SiGe (P3m1), mean nearest-neighbour distance. Want 2.4258 Å, within 0.0020 Å. Will scan pressure. GFN1-xTB calculations in tblite. Settings are limited to 0, 1, 2, 3 and 4 GPa. Other values cannot be run.

First run at 0 GPa: 2.4518 Å. Value too high at this point. Pressure usually brings the atoms closer together, so we try 2 GPa next. The run gives 2.4331 Å. A line through the last two points hits the target near 2.8 GPa. Closest option is 3 GPa. Got 2.4247 Å. This is within the tolerance of the target. The search ends.